Our goal is a density of states near the Fermi level of 0.59 states/eV per atom, within 0.03 states/eV per atom, among 9 films that contain cobalt. We compute the density of states near the Fermi level of one candidate after another with PBEsol in Quantum ESPRESSO 7.5.

We already know the mean nearest-neighbour distance of each candidate from previous calculations. The values are as follows.

```
candidate      crystal structure                     film  mean nearest-neighbour distance (Å)
CoNiSi2(110)              P4/mmm                    5.9 Å                               2.3408
FeCo3(111)            Cu3Au type                    8.0 Å                               2.4241
Fe3Co(010)                  Cmmm                    7.9 Å                               2.3933
MnCo(110)              CsCl type                    9.9 Å                               2.3770
FeCoMoB4(001)                  –  12 Å, Fe at the surface                               1.9316
FeCo2Ni(110)              P4/mmm                    5.2 Å                               2.4107
CoRh(11-20)              WC type                    6.5 Å                               2.4455
CoCu(11-20)                    –   7 Å, Co at the surface                               2.3625
CoNiPd2(110)                Pmmm                    6.4 Å                               2.5457
```

Earlier results for films that contain cobalt show that those with a larger mean nearest-neighbour distance mostly have a higher density of states near the Fermi level. We use this to guide the choice.

First we calculate MnCo(110), which gives a density of states near the Fermi level of 1.19 states/eV per atom. Too high. A smaller mean nearest-neighbour distance should help, so we try FeCoMoB4(001) (1.9316 Å) and get 0.35 states/eV per atom. The result falls short, so we pick CoNiSi2(110), whose mean nearest-neighbour distance is larger at 2.3408 Å. We obtain 0.52 states/eV per atom. We need a higher value, so we choose CoCu(11-20), with a larger mean nearest-neighbour distance of 2.3625 Å. Its result is 1.14 states/eV per atom. After four runs, we stop the search. The rule and the results point to a mean nearest-neighbour distance between 2.3408 Å and 2.3625 Å, and no candidate we have not yet tried lies in that window. CoNiSi2(110) comes closest, with 0.52 states/eV per atom.